**MnCo (CsCl type): density controlled by biaxial strain in the (111) plane**

Which biaxial strain in the (111) plane gives MnCo (CsCl type) a density of 8.379 g/cm³, to within 0.040 g/cm³? SCAN runs in VASP 6.6.1 settle this. The accessible settings are limited to -3, -1.5, 0, +1.5 and +3 %.

The search starts at 0 %, which gives 8.289 g/cm³. -3 % is chosen next, because the value is too low and stretching a crystal usually lowers its density. It gives 8.639 g/cm³. The target lies between the results at -3 % and 0 %, so the next run is at -1.5 %. It gives 8.465 g/cm³. Neither -1.5 % nor 0 %, which are neighbours, gives a result within the tolerance of the target, although 8.379 g/cm³ lies between their results. The best is -1.5 % at 8.465 g/cm³. Interpolating linearly gives about -0.8 % for the target.